The question was which of 9 crystals of space group P6_3mc came to a mean nearest-neighbour distance of 2.063 Å, within 0.030 Å. Candidates were calculated one after the other with PBE in VASP.

Listed below is the mean atomic mass of each candidate, known in advance.

```
candidate  mean atomic mass (u)
Li2V3MnO8                    25
Zn2GeO3                      42
ZnCdTe2                     108
GePbC2                       76
HfSiO4                       45
MgBeSe2                      48
GaIn3N4                      59
GdCuSn                      113
ZnCd2Te3                    112
```

Guide for the choice: in earlier results for crystals of space group P6_3mc, those with a higher mean atomic mass mostly also had a larger mean nearest-neighbour distance. First candidate: HfSiO4. Its mean nearest-neighbour distance came out as 1.684 Å. Result too low. Moved to a higher mean atomic mass with GePbC2 (76 u): 2.067 Å. Its result lay within the tolerance, so this was the crystal looked for. The search ended after two runs.